### Band gap across a set of crystals that contain scandium

Among 11 crystals that contain scandium, a crystal with a band gap within 0.080 eV of 0.680 eV is sought. Each candidate is calculated in turn with optB88-vdW, using CP2K.

Earlier calculations give the mean nearest-neighbour distance for every candidate, as shown in the following table.

```
candidate      structure  mean nearest-neighbour distance (Å)
ScGaO3                R3                                1.981
ScInN2              R-3m                                2.293
CaScBiTe2Se2        P2/m                                2.854
ScPt3         Cu3Au type                                2.834
Sc2AlAs3           P-6m2                                2.735
ScAgO2              R-3m                                2.112
Sc2CN             P4/mmm                                2.293
ScGaN2              P3m1                                2.013
ScInAsCl             R3m                                2.654
ScAu           CsCl type                                2.935
Sc2AlInN4           P3m1                                2.036
```

Earlier results for crystals that contain scandium show that those with a larger mean nearest-neighbour distance mostly have a smaller band gap. This trend guides the choice of candidates. The first candidate is ScAgO2, with a band gap of 2.066 eV. This lies above the target. With its larger mean nearest-neighbour distance of 2.654 Å, ScInAsCl is calculated next and gives 1.405 eV. The value is too high, so we turn to CaScBiTe2Se2, whose mean nearest-neighbour distance is larger at 2.854 Å. Its result is 0.709 eV. The crystal matches the target value 0.680 eV within the tolerance, which ends the search.